Matching a prescribed minimum direct gap within a set of crystals that contain selenium

Calculations with PBE in GPAW 26.7.0 are used, one candidate at a time, to find which of 11 crystals that contain selenium has a minimum direct gap of 1.551 eV to within 0.040 eV. All calculations start from structures relaxed earlier with PBEsol.

Already known for all candidates, the mean atomic mass is collected in the table below.

```
candidate     structure  mean atomic mass (u)
AlGaCu2Se4          I-4                    67
CaLuScTe2Se2       P2/m                    96
CaCu2SnSe4        I-42m                    75
Mg3Zn2CdSe6        P3m1                    66
Zn3Cd3Se5S         P3m1                    80
AlInCu2Se4          I-4                    73
BPSe4               I-4                    60
HfAg4Se2S2      P-42_1m                    92
Pb2SeS           P4/mmm                   131
Ge2SnTe2Se         P3m1                   100
InAgSeS              Cc                    83
```

For crystals that contain selenium, earlier results indicate that a higher mean atomic mass usually comes with a smaller minimum direct gap. The search uses this as a guide. With Mg3Zn2CdSe6 as the first candidate, the result is 1.337 eV. Since the value is too low, a crystal with a lower mean atomic mass is chosen next. This is BPSe4, with 60 u, and it gives 1.526 eV. Here the tolerance is met, and this crystal is the one that was looked for.